Adjusting biaxial strain in the (001) plane in PbTiO3 (I4/m) until the density matches the target

Goal: a density of 6.67 g/cm³ for PbTiO3 (I4/m), within 0.01 g/cm³, by tuning the biaxial strain in the (001) plane. Calculations: PBE in VASP. For this, I am restricted to runs at -1.5, -0.75, 0, +0.75 and +1.5 %.

Starting at 0 %, I get 6.59 g/cm³.

So far the result is too low. I know that stretching a crystal usually lowers its density, so the next setting to try was -0.75 %. It gave 6.67 g/cm³.

Good enough: the result is within tolerance, and I made two runs in total.